A crystal with an effective hole mass of 2.38 mₑ, to within 0.08 mₑ, is to be found among 10 crystals that contain niobium. Each candidate is calculated in turn with SCAN in VASP 6.6.1.

For each candidate, the minimum direct gap had already been calculated. These values are collected in the table below.

| candidate | minimum direct gap (eV) |
|---|---|
| NbAu3Se4 (P-43m) | 0.9 |
| NaLiTaNbO6 (R3) | 3.7 |
| NbAg3Se4 (P-43m) | 1.9 |
| BaNbAsO6 (P312) | 2.5 |
| Nb2Pb4O9 (P-3m1) | 2.9 |
| ScNbO4 (Cmmm) | 2.7 |
| LaNbO4 (Cmmm) | 2.8 |
| Nb2MoO8 (Cmm2) | 2.1 |
| NaNbN2 (R-3m) | 1.4 |
| SrNbAsO6 (P312) | 2.8 |

The choice was guided by earlier results for crystals that contain niobium, in which the effective hole mass is mostly larger where the minimum direct gap is larger.

First, NaNbN2 is calculated, giving an effective hole mass of 0.31 mₑ. A crystal with a larger minimum direct gap is required, as the last value is too low. BaNbAsO6, whose minimum direct gap is 2.5 eV, yields 1.54 mₑ. Since the value is too low, a candidate with a larger minimum direct gap is chosen. Nb2Pb4O9 (2.9 eV) gives 1.50 mₑ. The result for Nb2Pb4O9 has moved away from the target, against the rule of thumb, so the minimum direct gap is not all that counts. The search is continued. A crystal with a larger minimum direct gap is required, as the last value is too low. NaLiTaNbO6, whose minimum direct gap is 3.7 eV, yields 2.39 mₑ. The target of 2.38 mₑ is matched within the tolerance by this crystal, and the search was closed after four runs.